## Screening of crystals of space group Pmm2 for a target density of states near the Fermi level

This section describes a search among 11 crystals of space group Pmm2 for a density of states near the Fermi level of 0.677 states/eV per atom (tolerance 0.010 states/eV per atom). Candidates were calculated sequentially with PBE in SIESTA. The crystal structures had previously been relaxed with r2SCAN.

For all candidates, the mean atomic mass is available beforehand, as listed below.

```json
[
  {"candidate": "Au3Pd3Sn2", "mean atomic mass (u)": 143},
  {"candidate": "NbWSiC", "mean atomic mass (u)": 79},
  {"candidate": "ZrV2MoSi4", "mean atomic mass (u)": 50},
  {"candidate": "ZrTaV2Si4", "mean atomic mass (u)": 61},
  {"candidate": "WMoSiC", "mean atomic mass (u)": 80},
  {"candidate": "ZrNbV2Si4", "mean atomic mass (u)": 50},
  {"candidate": "TaVCN", "mean atomic mass (u)": 64},
  {"candidate": "ZrTaNb2N4", "mean atomic mass (u)": 64},
  {"candidate": "ZrHfV2Si4", "mean atomic mass (u)": 60},
  {"candidate": "TaWSiC", "mean atomic mass (u)": 101},
  {"candidate": "TiWSiC", "mean atomic mass (u)": 68}
]
```

Previous results for crystals of space group Pmm2 show a general tendency for the density of states near the Fermi level to be lower when the mean atomic mass is higher, and candidates were chosen with this in mind. The calculation for TaVCN, the first candidate, gives 0.663 states/eV per atom. Since the result is too low, a candidate with a lower mean atomic mass was selected, namely ZrTaV2Si4 (61 u), which gives 0.678 states/eV per atom. This crystal is therefore the one sought, and the search ends here.